The band gap of K2TiHgTe4 (I-42m) depends on the biaxial strain in the (001) plane. Target: 1.07 eV, tolerance 0.01 eV. Each run is a PBE calculation in CP2K. Runs are possible at -4.5, -3, -1.5 and 0 % only.

At -4.5 %, the first calculation gives 0.91 eV. The first run used a setting at the end of the range. Its result was too low. Only settings on one side remain. The next run uses -1.5 %. It gives 1.07 eV. The target was 1.07 eV. This result is within the tolerance, so the search stops.